The band gap of BN (single layer) is to be brought to 4.040 eV, within 0.090 eV, by adjusting the share of B replaced by Al. All runs use PBE in GPAW. Results can be obtained at 0, 25, 50, 75 and 100 %. Intermediate or additional settings are not available.

At 50 %, the initial calculation yields 3.361 eV. A second run is needed to find the direction, the first value being too low. It is made at 0 % and gives 4.664 eV.

The straight line through the previous two results meets the target at about 24 %. Taking the nearest available setting, 25 %, the value obtained is 4.084 eV. With this result inside the tolerance, the search stops.